To locate the share of Pd replaced by Ir that brings the density of Pd (fcc) to 19.772 g/cm³ (tolerance 0.500 g/cm³), we carried out a series of PBEsol calculations with VASP 6.6.1. Calculations are available only at the following settings: 0, 25, 50, 75 and 100 %.

An initial calculation at 50 % yields 17.424 g/cm³. This is too low, and since the direction of change is not yet known, a second run was made at 0 %. It gives 12.168 g/cm³. A straight line through the last two runs reaches the target at about 72 %. The nearest available setting, 75 %, gives 20.009 g/cm³. This agrees with the target of 19.772 g/cm³ within the tolerance, and the search ends after three runs.

The table below summarizes all runs described above, in chronological order.

```
share replaced (%)  density (g/cm³)
50                           17.424
0                            12.168
75                           20.009
```